Goal: among 10 crystals that contain aluminium, a crystal with an effective hole mass of 0.748 mₑ (within 0.030 mₑ). Each candidate was run singly with PBE in VASP. For each candidate the band gap had been calculated before. The table gives these values.

| candidate | band gap (eV) |
|---|---|
| Al3GaIn2Sb6 (C2) | 0.32 |
| Al5AgS8 (F-43m) | 1.31 |
| YScAl2N4 (Pmm2) | 0.83 |
| AlIn5AsP5 (P1) | 0.70 |
| Al4AsP3 (Pm) | 0.48 |
| Al4SbAs2P (Amm2) | 0.68 |
| GaAlN2 (Pmm2) | 2.39 |
| AlGaIn3As2P3 (Cm) | 0.51 |
| Al3InN4 (Pm) | 2.00 |
| AlGaInP3 (Cc) | 1.56 |

Previous results for crystals that contain aluminium had shown that the effective hole mass was mostly larger where the band gap was larger. This was used to pick candidates.

Run 1 was on AlGaInP3. The effective hole mass came to 0.238 mₑ. The last result was below the target. Next was GaAlN2, chosen for its larger band gap of 2.39 eV, and it gave 0.752 mₑ. The value fell within the tolerance, so the search ended with this crystal.